For Ni3Pt (Cu3Au type), the goal is a strain normal to the plane of -0.6 % within 0.2 %, and the biaxial strain in the (110) plane that gives it is sought through PBEsol calculations in the unnamed plane-wave code. The available settings were limited to -2, -1, +1 and +2 %.

The first run, at +2 %, gives -1.3 %. The value so far is too low. Since a crystal that is stretched in a plane usually gets thinner across it, the next setting is -1 %, which gives 0.8 %. From a linear estimate through the last two runs, the target lies near +1.0 %, so the next run is at +1 %, the closest setting available. It gives -0.7 %. This is within the tolerance, and the search ends after three runs.